This search looks for the biaxial strain in the (0001) plane that gives ZnHgSeS (P3m1) a maximum zone-centre phonon frequency without LO shift of 314.1 cm⁻¹, allowing 0.5 cm⁻¹. All runs are done in the unnamed plane-wave code with PBEsol. Only the settings -0.8, 0, +0.8 and +1.6 % are accessible to the calculations.

Starting point: 0 %, with a result of 310.2 cm⁻¹. Too low. A second run at +0.8 % is needed to see which way the value moves. It gives 306.9 cm⁻¹.

The last two runs define a straight line that meets the target at about -0.95 %. At -0.8 %, the nearest setting available, the result is 313.8 cm⁻¹. That lies within the tolerance, so no further run is needed. Total: three runs.